## Finding the biaxial strain in the (100) plane at which Cd2Sn4Se3S3 (P2/m) reaches the wanted density

The question here is at which biaxial strain in the (100) plane the density of Cd2Sn4Se3S3 (P2/m) reaches 5.89 g/cm³, within 0.01 g/cm³. I answered it with PET-OMAD-S calculations in UPET. Keep in mind that we can run it at 0, +1, +2 and +3 %, and at no other setting.

The first setting tried was 0 %, and it gave 6.04 g/cm³. Up to now the value is too high. It is known that stretching a crystal usually lowers its density. Following that, the search moves on to +2 %, where the result is 5.94 g/cm³.

Going by a straight line through the last two points, the target should be reached near +3.0 %. The nearest available setting, +3 %, gave 5.89 g/cm³. This result is close enough to 5.89 g/cm³, so no further runs are needed. The search took three runs in total.